The search seeks, among 10 films that contain nitrogen, one with an ionisation energy of 5.050 eV to within 0.080 eV, calculating each candidate in turn with PBEsol in VASP. From earlier calculations, the candidates have the following band gaps.

```
candidate	crystal structure	film	band gap (eV)
YScInN3(11-20)	P3m1	10.0 Å	0.98
Al2Ga5In3N10(11-20)	–	8 Å, Al at the surface	1.00
Sr3AlN3(0001)	P6_3/m	5.3 Å	0.75
Sc3AlN4(100)	I4/mmm	11.0 Å	0.36
Y2Sc3N5(100)	–	10 Å, Y at the surface	0.30
Sc2GaN3(001)	I4/mmm	19.7 Å	0.19
AlGaIn2N4(11-20)	R3m	8.3 Å	0.62
InAlN2(11-20)	–	8 Å, In at the surface	1.02
AlGa2P2N(100)	Imm2	7.2 Å	0.43
Sc2Al3InN6(10-10)	P31m	4.9 Å	1.62
```

Earlier results for films that contain nitrogen show that those with a larger band gap mostly have a higher ionisation energy, which guides the choice of candidates.

AlGaIn2N4(11-20) is taken first and gives 5.195 eV.

To lower the result, AlGa2P2N(100), with a smaller band gap of 0.43 eV, is calculated next: 5.079 eV.

It is thus the crystal sought, found after two runs.